Finding the share of Zn replaced by Cd at which Mg2Zn3O5 (Cm) reaches a target lattice parameter b

We determine at what share of Zn replaced by Cd the lattice parameter b of Mg2Zn3O5 (Cm) comes to 3.348 Å within a tolerance of 0.009 Å. The calculations are carried out with PBEsol in VASP. Only the settings 0, 33.3, 66.7 and 100 % are admissible in the runs, which means that the search proceeds over these values alone.

The search opens with a run at 33.3 %, which gives 3.293 Å.

The result lies below the target. One run alone does not reveal the direction in which to move, so we try 0 % next and obtain 3.238 Å.

Drawing a straight line through the two most recent results, we estimate that the target is reached near 67 %. We therefore run at 66.7 %, the closest available setting, and obtain 3.344 Å.

The result therefore agrees with the target of 3.348 Å within the tolerance, and no further runs are needed.